The question is which thickness of a hydrogen-capped film with (311) faces brings the band gap of Si (diamond) to 1.49 eV, within 0.05 eV. It is answered by LAK calculations carried out with VASP. Structural relaxation had been carried out beforehand with HSE06. Runs are available at 6.6, 9.8, 13.1 and 16.4 Å and at no intermediate or further settings.

At 6.6 Å, the first calculation gives 2.39 eV. The first run used a setting at one end of the available range, and the result was too high. Only settings on one side are therefore left, and 13.1 Å was run next. It gave 1.63 eV. The last step did not go far enough, although the direction was correct. The run at 16.4 Å gives 1.49 eV. This is sufficiently close to the target of 1.49 eV, so the search ends after three runs.

The table below records each of the runs described above in the sequence in which they were carried out.

```
thickness (Å),band gap (eV)
6.6,2.39
13.1,1.63
16.4,1.49
```